Which pressure brings the minimum optical phonon frequency of In2SbAs (P3m1) to 26.94 cm⁻¹, within 0.50 cm⁻¹, can be answered with PET-OMAD-S calculations in UPET 0.3.1, and that is what was done here. The choice is restricted to 0, 1.5, 3 and 4.5 GPa, since those are the only settings at which runs can be made.

The search begins at 0 GPa, which gives 36.04 cm⁻¹. The first run used the setting at the very end of the range, and its result was too high, so the search continued with the settings on the only side left, beginning with 1.5 GPa. It gave 32.12 cm⁻¹. Drawing a straight line through the two most recent points puts the target near 3.5 GPa, so the next run is at 3 GPa, the closest setting available, and it yields 30.65 cm⁻¹.

Continuing in the same direction to 4.5 GPa, since the previous step did not go far enough, gives 26.77 cm⁻¹. That falls within the tolerance, so no further runs are needed. Interpolated from the runs, exactly 26.94 cm⁻¹ corresponds to around 4.43 GPa.